The question is at which biaxial strain in the (11-20) plane the density of SiGe4Sn (P3m1) reaches 4.98 g/cm³, within 0.01 g/cm³. This is answered by calculations with MACE-MPA-0 in MACE 0.3.16. Runs can only be performed at the following settings: -2.25, -1.5, -0.75 and 0 %.

Starting at 0 %, the result is 4.91 g/cm³. The value so far is too low. Since stretching a crystal usually lowers its density, the next run uses -1.5 %, which gives 5.00 g/cm³. The results at -1.5 % and 0 % bracket the target. A run at -0.75 %, between the two, yields 4.95 g/cm³. The search ends without a match. The settings -1.5 % and -0.75 % are neighbours and bracket the target of 4.98 g/cm³, yet both results lie outside the tolerance. -1.5 % comes closest, giving 5.00 g/cm³, and linear interpolation places the target at about -1.20 %.